This section determines which shear strain between [11-20] and [0001] brings the Fermi velocity of MnTe (NiAs type) to 3.356 ×10⁵ m/s within 0.030 ×10⁵ m/s, using PBEsol in VASP. Calculations are available only at 0, +2.25, +4.5 and +6.75 %.

The search starts at 0 %, where the result is 3.301 ×10⁵ m/s. A value that is too low at the extreme setting of the range leaves only one direction open. The search continued with +4.5 % and obtained 3.446 ×10⁵ m/s. A straight line through the previous two results crosses the target at about +1.7 %. Taking the nearest available setting, +2.25 %, yields 3.430 ×10⁵ m/s. Between 0 % and +2.25 % no further setting is available, and neither of their results lies within the tolerance of the target value. The target, 3.356 ×10⁵ m/s, would be reached at about +1.0 % on a straight line between them. The closest result is that of 0 %, 3.301 ×10⁵ m/s.